A maximum zone-centre phonon frequency without LO shift of 179.99 cm⁻¹, within 4.00 cm⁻¹, is the target for a search among 10 crystals that contain bromine. Each candidate is calculated in turn with WC in SIESTA. Known values of mean atomic mass for all candidates are given in the following table.

```
candidate            mean atomic mass (u)
Na3BrCl2 (Immm)                        37
Cs2BrF (Heusler)                       91
Cs2AuBiBr6 (P4/mmm)                   115
SrCaAsBr (P4/mmm)                      71
Tl2BrCl (R-3m)                        131
Ni2AsBr (P-4m2)                        68
Sr2AsBr (R-3m)                         83
CsPbBr2Cl (P4/mmm)                    107
LiAg2Br3 (Cmmm)                        77
Cs2BrCl (Heusler)                      95
```

A trend is known from earlier results for crystals that contain bromine: a higher mean atomic mass mostly goes with a lower maximum zone-centre phonon frequency without LO shift. It is applied here to guide the choice. The search starts with Tl2BrCl, which gives 132.40 cm⁻¹. With the result too low, CsPbBr2Cl is calculated next, as its mean atomic mass of 107 u is lower. The value obtained is 155.11 cm⁻¹. By linear estimate, the target corresponds to a mean atomic mass of about 81 u. The next candidate is therefore Sr2AsBr, whose mean atomic mass is 83 u. It gives 159.64 cm⁻¹. As the last value lies below the target, SrCaAsBr, with a lower mean atomic mass of 71 u, follows. It yields 177.54 cm⁻¹. This result is close enough to 179.99 cm⁻¹, and the crystal is taken as the one sought. In total, four runs were made.